The question addressed here is at which strain along [0001] under uniaxial stress the band gap of GaCuO2 (R-3m) reaches 1.30 eV, within 0.01 eV. It is answered by mBJ calculations in VASP 6.6.1. The crystal structures used here had previously been relaxed with r2SCAN. The available runs are restricted to -0.8, 0, +0.8 and +1.6 %, and no intermediate settings can be computed.

The search begins at 0 %, where the value is 1.38 eV. The first result lies above the target, but the direction in which to proceed cannot be inferred from one run. At +1.6 %, the value is 1.30 eV. With this result inside the tolerance, the search ends.